The target was an ionisation energy of 5.50 eV, within 0.02 eV, for ZnHgSeS (P3m1), to be reached by choosing the thickness of a film with (11-20) faces. The calculations were done with PBEsol in VASP 6.6.1. No runs were possible at settings other than 4, 6.1, 8.1 and 10.1 Å.

The first calculation was done at 8.1 Å and gave 5.67 eV. Since the result was too high and a single run did not show the direction, 10.1 Å was tried next. The value there was 5.51 eV. The run at 10.1 Å gave 5.51 eV, close enough to 5.50 eV, so no further runs were made. The search took two runs.